### AlAs (wurtzite): adjusting thickness of a film with (11-20) faces to reach a target band gap

This search concerns AlAs (wurtzite): which thickness of a film with (11-20) faces gives a band gap of 1.52 eV, within 0.02 eV? Each run is a PBE calculation in VASP. We can only run the calculations at 4, 8.1, 12.1 and 16.2 Å.

We start at 12.1 Å and get 1.57 eV. Since the value is too high and one run cannot tell the direction, we also run at 8.1 Å. The result is 1.74 eV. Since the step went the wrong way, we run at 16.2 Å on the opposite side and get 1.52 eV. The result matches the target within the tolerance, so we stop here.